Finding the pressure that gives GaP (zinc blende) a set minimum direct gap

Target: a minimum direct gap of 2.382 eV for GaP (zinc blende), within 0.009 eV. Calculations with MS2 in GPAW search over pressure. The search is limited to runs at 0, 0.5, 1 and 1.5 GPa.

A first calculation at 0 GPa yields 2.265 eV. The first run used the extreme setting and gave a value that is too low, so only settings on one side remain. The next is 0.5 GPa, which gives 2.312 eV. Not far enough yet. Continuing to 1 GPa gives 2.358 eV. The step helped but fell short. A run further on, at 1.5 GPa, yields 2.401 eV. The search ends without a match. The target of 2.382 eV falls between the results for 1 GPa and 1.5 GPa, both outside tolerance. 1.5 GPa comes closest with 2.401 eV, and linear interpolation puts the target at about 1.28 GPa.